### On the choice of pressure for a specified elastic constant C13 in NbAs (I4_1md)

The target is an elastic constant C13 of 120.58 GPa for NbAs (I4_1md), with a tolerance of 2.00 GPa. The pressure is varied between runs, each calculated with PET-OMAD-S in UPET. At settings other than 0, 2.5, 5 and 10 GPa, no runs could be done.

At 0 GPa, the first calculation yields 110.29 GPa. Since the search began at an end of the range and the result there is too low, only one side of the range is left to examine. The calculation at 5 GPa gives 130.14 GPa.

A linear estimate from the last two results places the target near 2.6 GPa. The run is made at 2.5 GPa, the closest available setting, and yields 120.01 GPa. This lies within the tolerance, and the search ends after three runs.